For Y3BePS4 (P-43m), the question was at which biaxial strain in the (001) plane its minimum direct gap would equal 1.52 eV, to within 0.02 eV. Runs with PBE in GPAW were made to answer it. The calculations were restricted to the settings -4.5, -3, -1.5 and 0 %, and no other values were accessible.

Starting at 0 %, the first result was 1.73 eV. Since the first run was at the limit of the range and gave too high a value, every remaining candidate lay on one side of it. The following run used -1.5 % and returned 1.63 eV.

Drawing a straight line through the last two results placed the target near -3.1 %. The closest setting available was -3 %, and it gave 1.53 eV. The search was therefore finished, having reached 1.52 eV within the tolerance.